### InSe (single layer): determination of the biaxial strain in its plane that yields a target ionisation energy

This section describes a search for the biaxial strain in its plane that brings the ionisation energy of InSe (single layer) to 5.83 eV, with a tolerance of 0.01 eV. All runs use PBE+D3(BJ)+SOC in VASP 6.6.1. The crystal structures used here had been relaxed beforehand with PBE. No setting other than -1.5, -0.75, 0, +0.75 and +1.5 % can be used in a run.

The search is started at 0 %, where 5.90 eV is found. The value obtained so far lies above the target. To determine the direction in which to proceed, a run at -0.75 % is added, and 5.94 eV is obtained. From a linear estimate based on the last two results, the target is expected near +1.31 %. The closest setting that can be used is +1.5 %, where 5.83 eV is obtained. With this result inside the tolerance, the search is complete after three runs.